The aim here is to find, among 8 crystals of space group Pnnm, one with a density of 4.93 g/cm³ to within 0.20 g/cm³. Each candidate is calculated in turn using HSE06 in VASP 6.6.1. Below we list the mean atomic mass, which is already available for all candidates.

| candidate | mean atomic mass (u) |
|---|---|
| LaAuO2 | 92 |
| Ba2SO | 81 |
| LaAuTe2 | 148 |
| CN | 13 |
| LaAuS2 | 100 |
| SiN | 21 |
| Mg2C3 | 17 |
| LaAuSe2 | 123 |

Earlier results for crystals of space group Pnnm show that those with a higher mean atomic mass mostly have a higher density, which helps guide the choice here.

Starting with LaAuS2, the calculation gives 6.45 g/cm³. That is too high, so we turn to a crystal with a lower mean atomic mass: Ba2SO, whose mean atomic mass is 81 u. It gives 4.92 g/cm³. That settles it: this is the crystal the search set out to find.